### Which of the crystals that contain gallium has the wanted band gap?

Out of 9 crystals that contain gallium, which one has a band gap of 0.7 eV (within 0.1 eV)? To find out, we calculated the band gap for the candidates one after the other, using r2SCAN+D3(BJ) in VASP 6.6.1. The structures we used were relaxed beforehand with a different method, PBEsol. The known mean atomic mass values of the candidates are these:

| candidate | mean atomic mass (u) |
|---|---|
| GaInCdO4 (R3m) | 52 |
| AlGaInAs3 (Pmm2) | 73 |
| Cs2LiGaCl6 (R-3m) | 56 |
| GaIn3Cu4O8 (P2/m) | 50 |
| Al2Ga2InAs5 (I-4m2) | 68 |
| Al2GaAsP2 (Cm) | 43 |
| BaGaAg2 (R-3m) | 106 |
| GaAlSb2 (R3m) | 85 |
| GaAlN2 (Cm) | 31 |

Our choice was guided by earlier results for crystals that contain gallium, where those with a higher mean atomic mass mostly have a smaller band gap.

1. For Al2GaAsP2, our first candidate, we get a band gap of 1.8 eV.
2. This is higher than we want, so we went to Al2Ga2InAs5, whose mean atomic mass of 68 u is higher. We get 1.1 eV.
3. A linear estimate based on the last two results gives a mean atomic mass of about 82 u. Of the remaining crystals, GaAlSb2 is closest at 85 u, and its result is 0.7 eV.

So this is the crystal we were looking for.